We sought, among 9 nitrogen-doped crystals that contain phosphorus, a crystal with a substitution energy of 1.4 eV, within 0.2 eV. The substitution energy was calculated for one candidate at a time with PBEsol in the unnamed code. The distance to the site's neighbours of each candidate, as known from earlier calculations, is listed in the table below.

| candidate | crystal structure | defect | mean distance to neighbours (Å) |
|---|---|---|---|
| Na3InP2O8 | C2/m | N-doped, cell of 42 atoms | 1.636 |
| Al3In5Sb6P2 | Pm | N-doped, cell of 32 atoms | 2.075 |
| CdSiP2 | I-42d | N-doped, cell of 32 atoms | 2.104 |
| Ga3InP4 | Amm2 | N-doped, cell of 32 atoms | 2.084 |
| Ga5As3P2 | R3m | N-doped, cell of 40 atoms | 2.086 |
| YPO4 | I4_1/amd | N-doped, cell of 36 atoms | 1.622 |
| CdGeP2 | I-42d | N-doped, cell of 32 atoms | 2.132 |
| ZnSnP2 | I-42d | N-doped, cell of 32 atoms | 2.122 |
| AlIn5As2P4 | Cm | N-doped, cell of 36 atoms | 2.180 |

For nitrogen-doped crystals that contain phosphorus, earlier calculations indicate that the substitution energy is mostly lower where the distance to the site's neighbours is larger. This relation informed the order in which candidates were examined.

We began with N-doped ZnSnP2, obtaining a substitution energy of 1.1 eV. Since the result is too low, a candidate with a smaller distance to the site's neighbours was selected, namely N-doped Ga5As3P2 (2.086 Å), which gives 1.3 eV. This crystal meets the requirement, and no further candidates were examined.